Among 13 point defects in crystals that contain gallium, we search for one with a substitution energy of 0.76 eV, within 0.04 eV. Candidates are calculated one at a time with PBE in GPAW. The change in volume per atom of each candidate is known from earlier calculations:

| candidate | crystal structure | defect | change in volume (%) |
|---|---|---|---|
| GaInTe2 | R-3m | Ge-doped, cell of 28 atoms | 0.291 |
| YGa5Co | P4/mmm | Mn-doped, cell of 28 atoms | 0.813 |
| GaAs | zinc blende | Bi-doped, cell of 32 atoms | 2.322 |
| Al2GaAs3 | P3m1 | In-doped, cell of 48 atoms | 0.863 |
| GaInCu2S4 | I-4 | Mn-doped, cell of 32 atoms | 1.454 |
| Ga2CuAgSe4 | I-4 | Cd-doped, cell of 32 atoms | 1.654 |
| Ga4BiSb3 | P-4m2 | Zn-doped, cell of 32 atoms | -0.388 |
| GaInAs2 | R3m | Pb-doped, cell of 28 atoms | 2.901 |
| GaF3 | R-3c | Cd-doped, cell of 32 atoms | 2.954 |
| Nb3Ga | Pm-3n | W-doped, cell of 32 atoms | -0.449 |
| TiAlGa | I-4m2 | Sn-doped, cell of 24 atoms | 2.161 |
| SrGa2 | P6/mmm | Ca-doped, cell of 24 atoms | -1.238 |
| Ta2Ga3 | P4/m | Hg-doped, cell of 30 atoms | 0.931 |

Earlier results for point defects in crystals that contain gallium show that those with a larger change in volume per atom mostly have a higher substitution energy, which guides the choice.

The substitution energy of Mn-doped YGa5Co, the first candidate, comes out as 0.68 eV. Since the value falls short of the target, Hg-doped Ta2Ga3 follows, with a larger change in volume per atom (0.931 %) and a result of 0.73 eV. The result is within tolerance, and the search ends with this crystal after two runs.